For Bi2Sb2Te3Se3 (C2/m), we search for the strain along [100] under uniaxial stress at which the volume per atom equals 30.10 Å³ within 0.02 Å³. All runs use PBE+D3(BJ) in CP2K 2026.2. Runs are possible at -3, -2, -1 and 0 %, and at no other setting.

At 0 %, the first calculation yields 30.46 Å³. We know that stretching a crystal usually gives it more volume. With the current value too high, this points to -1 %, which yields 30.35 Å³. The linear estimate from the last two runs points to about -3.3 %. We run at -3 %, the closest available setting, and obtain 30.11 Å³. With this run the target 30.10 Å³ is met within the tolerance. The search is complete after three runs.